Identifying a crystal with a target minimum direct gap among crystals that contain fluorine

We sought, among 14 crystals that contain fluorine, a crystal with a minimum direct gap of 5.4 eV to within 0.2 eV. Candidates were calculated one after another with HSE06@PBE using GPAW. The structures entering these calculations had been optimized with PBEsol.

Below, each candidate is listed together with its known mean atomic mass.

| candidate | mean atomic mass (u) |
|---|---|
| PbClF (P4/nmm) | 87.2 |
| BaZnF4 (R-3m) | 46.5 |
| BaCaF4 (R-3m) | 42.2 |
| Ag3Cl2F (I4/mmm) | 68.9 |
| CsSrF3 (cubic perovskite) | 55.5 |
| Rb2PtF6 (Fm-3m) | 53.3 |
| Sn2IF3 (Cmcm) | 70.2 |
| GeF2 (P4_12_12) | 36.9 |
| MgF2 (P6_3/mmc) | 20.8 |
| Rb2NaInF6 (Fm-3m) | 42.3 |
| ZnCd3F8 (Cmmm) | 46.2 |
| BaCdBiF (P4/nmm) | 119.4 |
| CaF2 (rutile) | 26.0 |
| Li4AgF5 (C2/m) | 23.1 |

Earlier results establish a tendency within crystals that contain fluorine: those with a higher mean atomic mass mostly have a smaller minimum direct gap. The candidates were chosen with this in mind.

For Ag3Cl2F, the first candidate, the calculation yields 3.8 eV. As the result falls short of the target, we turned to a crystal with a lower mean atomic mass, namely Rb2PtF6 (53.3 u), which yields 4.9 eV. Linear estimation from the two most recent results points to a mean atomic mass of about 46.2 u. Among the remaining crystals, ZnCd3F8, with 46.2 u, is closest and gave 5.1 eV. Fitting a straight line to the last two points, the target corresponds to a mean atomic mass near 35.5 u. GeF2, at 36.9 u, is the nearest candidate left and yields 5.5 eV. With the tolerance met, this crystal is identified as the one sought.